Which of 13 crystals that contain magnesium has an effective hole mass of 0.815 mₑ, within 0.100 mₑ? This is answered by calculating the effective hole mass of one candidate at a time, with PBE in CP2K.

Earlier calculations give the band gap for every candidate, as shown in the following table.

| candidate | structure | band gap (eV) |
|---|---|---|
| MgHfAs2 | I-42d | 1.220 |
| Mg2HfTiO6 | R3m | 1.819 |
| MgSiO3 | R-3c | 3.612 |
| Mg2ZrSnS6 | R3 | 0.865 |
| MgZrAl2O6 | R32 | 3.808 |
| MgGeAsP | P-4 | 0.948 |
| MgPb2SeS2 | I4/mmm | 0.957 |
| MgZnO2 | P-4m2 | 1.716 |
| Mg2CdHgTe4 | Cm | 0.929 |
| MgCN2 | R-3m | 3.767 |
| Mg4SiSnO8 | P2/m | 3.347 |
| Mg4Te2SeS | P4/mmm | 0.777 |
| MgZn4S5 | R3m | 2.105 |

Earlier results for crystals that contain magnesium show that those with a larger band gap mostly have a larger effective hole mass. This guides the choice of candidates.

For the first candidate, Mg2HfTiO6, the calculation gives 1.613 mₑ. To bring the result down, the search picks a crystal with a smaller band gap: Mg4Te2SeS (0.777 eV). It gives 0.499 mₑ. By a linear estimate from the last two results, the target corresponds to a band gap near 1.073 eV. The closest remaining candidate is MgPb2SeS2 (0.957 eV), which yields 0.415 mₑ. The result for MgPb2SeS2 moved away from the target, against the rule of thumb. So the band gap is not all that counts, and the search continues. To bring the result up, the search picks a crystal with a larger band gap: MgZnO2 (1.716 eV). It gives 0.743 mₑ. It matches the target of 0.815 mₑ, so the search ends here.